Tuning the in-plane stress of Ba2NaLiAs2 (P-62m) through the biaxial strain in the (10-10) plane

Our aim is to find the biaxial strain in the (10-10) plane at which Ba2NaLiAs2 (P-62m) has an in-plane stress of -1.280 GPa, within 0.200 GPa. To this end we carry out a series of PBE calculations in GPAW 26.7.0. In answering this, we are restricted to the settings at which a run can be made, namely -3, -1.5, +1.5 and +3 %.

Our first run is made at +1.5 % and returns 0.827 GPa. So far the result is too high. Physics tells us that more stretching needs more tensile stress, and following that hint we move to -3 %, where the value comes out at -1.734 GPa.

A linear estimate from the last two runs places the target near -2.2 %. The nearest setting we can use is -1.5 %, and there the calculation gives -0.851 GPa. The target of -1.280 GPa falls between the results for -3 % and -1.5 %, two adjacent settings, and neither is close enough to count. We therefore report the closer one, -1.5 %, with -0.851 GPa, and note that a linear estimate puts the target at about -2.2 %.

The following table brings together the runs from the preceding discussion, arranged in the order in which they were done.

| strain (%) | in-plane stress (GPa) |
|---|---|
| 1.5 | 0.827 |
| -3 | -1.734 |
| -1.5 | -0.851 |